Finding the strain along [0001] under uniaxial stress that gives NbMoN2 (P-3m1) the volume per atom we want

Suppose we want the volume per atom of NbMoN2 (P-3m1) to be 10.41 Å³, give or take 0.01 Å³. What strain along [0001] under uniaxial stress is needed? Calculations with PBE, using GPAW, will tell us. You cannot pick any setting you like, though. A run can be carried out at -3, -2, -1 and 0 % only.

Our first calculation is at -1 %. The result is 10.36 Å³. With the value currently too low, we can use the fact that stretching a crystal usually gives it more volume. This points us to 0 %, which gives 10.41 Å³. This is near enough to 10.41 Å³, so we stop after two runs.